Solving for the share of Zn replaced by Cd at which MgZn4O5 (Cm) reaches a target Young's modulus

The target is a Young's modulus of 105 GPa for MgZn4O5 (Cm), within 2 GPa. The setting to vary is the share of Zn replaced by Cd. Each run uses SevenNet-0 in SevenNet. The search is limited to the settings 0, 25, 50, 75 and 100 %.

The search begins at 100 %. This gives 64 GPa. An extreme setting was tried first. The value there is too low. Only one direction is left open. Setting 50 % is run next. It yields 84 GPa. This moved toward the target but did not reach it. The next setting is 25 %, beyond the last. It yields 95 GPa. A linear estimate puts the target at about 2 %. The closest setting we can use is 0 %. This yields 106 GPa. The result is close enough to 105 GPa. No further run is needed.